Calculations with PBEsol, done in VASP 6.6.1, are used to find the strain along [001] under uniaxial stress at which the effective hole mass of YAl2GaN4 (P-42m) comes to 1.778 mₑ, within a tolerance of 0.010 mₑ. For reference, the available settings are -1, -0.5, 0, +0.5 and +1 %, and no others.

At -0.5 %, the first calculation yields 1.652 mₑ.

That lies too low. To see how the value responds, a second run follows at -1 %, giving 1.775 mₑ.

This lies within the tolerance, so the search ends after two runs.